We sought the biaxial strain in the (0001) plane at which the band gap of MoTe2 (P6_3/mmc) reaches 0.622 eV, within 0.020 eV. The band gap was calculated with LDA in FLEUR. Before these calculations, the structures were relaxed with rev-vdW-DF2. Only 0, +1.5, +3 and +4.5 % are available as settings for the runs.

At 0 %, the result is 0.692 eV.
An extreme setting was tried first. It gave a value that was too high, which left settings on one side only. The second run, with +1.5 %, gave 0.628 eV.
This meets the target within the tolerance. The search required two runs.